Among 16 crystals that contain germanium, we looked for a shear modulus of 54.5 GPa to within 5.0 GPa, calculating one candidate at a time with PBE in Quantum ESPRESSO 7.5. From earlier calculations we had the following values of mean nearest-neighbour distance for the candidates.

\begin{tabular}{lrr}
\hline
candidate & structure & mean nearest-neighbour distance (Å) \\
\hline
SiGe & P-6m2 & 2.410 \\
HfGeO4 & P-42\_1m & 1.954 \\
Ge2PbS3 & P-3m1 & 2.779 \\
SiGeS4 & I-4 & 2.167 \\
ZrPtGe & half-Heusler & 2.684 \\
GeC & zinc blende & 1.994 \\
GeTe & R3m & 2.849 \\
Ca3GeP & Pm-3m & 2.915 \\
Si4GeC5 & I-4m2 & 1.907 \\
Ge2N2O & Imm2 & 1.808 \\
Cs2GeF6 & Fm-3m & 2.160 \\
Ge2PbSe3 & P-3m1 & 2.889 \\
NaLiSi2Ge2N6 & Cm & 1.831 \\
SiGe2SnO8 & Pmmm & 1.892 \\
CuGePF & P4/mmm & 2.232 \\
CoGe & CsCl type & 2.536 \\
\hline
\end{tabular}

Among crystals that contain germanium, a larger mean nearest-neighbour distance had mostly gone with a lower shear modulus in earlier results, and we chose candidates accordingly. The first candidate was SiGe2SnO8, and its shear modulus came out as 118.2 GPa. Too high. The next candidate, CoGe, had a larger mean nearest-neighbour distance of 2.536 Å and came out at 34.3 GPa. Following a straight line through the last two points, we aimed for a mean nearest-neighbour distance of about 2.381 Å. The nearest remaining crystal, SiGe at 2.410 Å, gave 55.0 GPa. So this was the crystal in question, found after three runs.